Determination of the biaxial strain in the (001) plane at which LaY5O9 (Cm) attains a specified density

The biaxial strain in the (001) plane at which the density of LaY5O9 (Cm) reaches 5.64 g/cm³, within 0.01 g/cm³, is sought. It is determined by calculations with PBE in Quantum ESPRESSO. Runs are limited to the following settings: -0.8, 0, +0.8 and +1.6 %.

The first run, at 0 %, gives 5.58 g/cm³. The current value being too low, the next setting is taken on the side indicated by the fact that stretching a crystal usually lowers its density. At -0.8 %, 5.64 g/cm³ is found. The result agrees with the target, 5.64 g/cm³, to within the tolerance. The search is therefore stopped.